## Among crystals that contain phosphorus: finding a crystal with a given band gap

The question was which of 12 crystals that contain phosphorus had a band gap of 1.43 eV, within 0.06 eV. We calculated the band gap one candidate at a time, with SCAN in VASP 6.6.1. The geometries came from an earlier relaxation with PBEsol.

The mean atomic mass did not need calculating. It was known for all candidates, as follows.

```
candidate           mean atomic mass (u)
AlIn3P4 (R3m)                       61.9
Ga2In4Sb2AsP3 (Cm)                  84.2
In2PN (P-4m2)                       68.7
AlGaPN (Pmn2_1)                     35.4
Al5Sb4P (Imm2)                      65.3
AlIn2Sb2P (I-4m2)                   88.5
GaIn2P3 (Imm2)                      65.4
LiPN2 (I-42d)                       16.5
AlGa2AsP2 (P3m1)                    50.5
In2PN (R3m)                         68.7
Ca3Au3SbAsP (P-6)                  104.3
Al2In3SbP4 (Cm)                     64.4
```

The choice followed earlier results for crystals that contain phosphorus. In these, the band gap was mostly smaller where the mean atomic mass was higher.

First came LiPN2. Its band gap was 4.28 eV. Above the target. A crystal with a higher mean atomic mass was needed. We took In2PN (P-4m2) (68.7 u), which gave 0.00 eV. The linear estimate gave a mean atomic mass of about 51.3 u. AlGa2AsP2, at 50.5 u, was the nearest candidate left. Its result was 1.55 eV. Fitting a straight line to the last two results gave a mean atomic mass of about 51.9 u. The next run was on AlIn3P4, with 61.9 u. The value was 1.47 eV. This was the one. It met the target of 1.43 eV, and the search ended after four runs.